This section determines, by WC calculations in FLEUR, the biaxial strain in the (111) plane that brings the maximum atomic spin moment of MnAu (CsCl type) to 3.882 μB within 0.008 μB. Structures: relaxed with PBE prior to these calculations. Runs can be performed at -3, -1.5, 0, +1.5 and +3 %, and at no other setting.

The first run, at 0 %, gives 3.919 μB. Since the result lies above the target and one run fixes no direction, a further run is made at +3 %. It yields 3.997 μB. The linear estimate based on the last two runs is −1.4 %. At −1.5 %, the nearest setting available, the result is 3.878 μB. The tolerance is met, and no further runs are needed. The search took three runs.

The runs are summarized in the following table, in chronological order.

```
strain (%),max. spin moment of an atom (μB)
0,3.919
3,3.997
-1.5,3.878
```